For ZnCN2 (I-42d), we search for the share of Zn replaced by Mg that brings the lattice parameter c to 5.5004 Å, within 0.0090 Å. Each run uses PBEsol in VASP. Only the settings 0, 25, 50, 75 and 100 % are available for a run, and the search stays within them.

At 25 %, the first calculation yields 5.4505 Å.

We need a second point, because the value is too low and one run does not show the way. At 0 % we get 5.4089 Å.

From a straight line through the last two points, the target lies at about 55 %. The nearest setting, 50 %, gives 5.4957 Å.

The search ends here, since the result matches 5.5004 Å within the tolerance.